What biaxial strain in its plane gives InSe (single layer) the band gap we want?

The question here is which biaxial strain in its plane brings the band gap of InSe (single layer) to 1.0 eV, within 0.1 eV. We answer it with rSCAN calculations in GPAW 26.7.0. These calculations start from structures that had already been relaxed with another method, PBE. Runs are possible at 0, +1.2, +2.4 and +4.8 %, and at no other settings.

At 0 %, the first calculation comes out at 1.8 eV. The opening run sat at one end of the range of settings, and its value was too high. With only one direction left to explore, we move to +1.2 %, which produces 1.6 eV. On a straight line through the last two points, the target sits at about +4.8 %. The closest setting available is +4.8 %, with a result of 1.0 eV. That is close enough, and the search ends.